Among 12 crystals that contain indium, one with a bulk modulus of 66.8 GPa, within 5.0 GPa, is sought. Candidates are calculated one at a time with PET-OMat-S in UPET.

The table below lists the volume per atom of every candidate, taken from earlier calculations.

| candidate | volume per atom (Å³) |
|---|---|
| InAgAsCl (I2_12_12_1) | 30.13 |
| Al2InAsP2 (I-4m2) | 23.45 |
| ScInN2 (Pmmn) | 12.28 |
| InB5P6 (Cm) | 13.79 |
| AlGa2In3As6 (P3m1) | 26.65 |
| Al7In2Ni6 (R3) | 14.71 |
| Al2InP3 (Cmc2_1) | 22.50 |
| CrIn2FeCu4 (R-3m) | 14.65 |
| Sc6Al4GaInN12 (P-1) | 10.51 |
| In5As3P2 (R3m) | 28.35 |
| In2Ni4CuAg (Pm) | 14.11 |
| ScAl2Ga2InN6 (Cm) | 12.51 |

Earlier results for crystals that contain indium show that those with a larger volume per atom mostly have a lower bulk modulus. The choice of candidate follows this rule.

The calculation for In2Ni4CuAg, taken first, yields 131.1 GPa.

Too high. Moving to a larger volume per atom, the next candidate is Al2InP3 (22.50 Å³), which gives 74.0 GPa.

A linear estimate from the last two results places the target near a volume per atom of 23.56 Å³. The closest remaining candidate is Al2InAsP2 (23.45 Å³), which gives 69.5 GPa.

The crystal sought is thus found, its value meeting the target of 66.8 GPa within the tolerance.